Search over pressure for a set density of Ta2O5 (C2/c)

Ta2O5 (C2/c): which pressure gives a density of 9.01 g/cm³, to within 0.02 g/cm³? Calculations with PBEsol in VASP should answer this. Calculations are limited to the settings 0, 2, 4 and 6 GPa.

Starting at 6 GPa gives 9.16 g/cm³. The result is too high, and pressure raises the density. Moved to 2 GPa accordingly, which gives 8.88 g/cm³. A straight line through the last two runs reaches the target at about 3.9 GPa. Nearest available setting is 4 GPa, which gives 9.02 g/cm³. Inside the tolerance, so search finished. Total: three runs.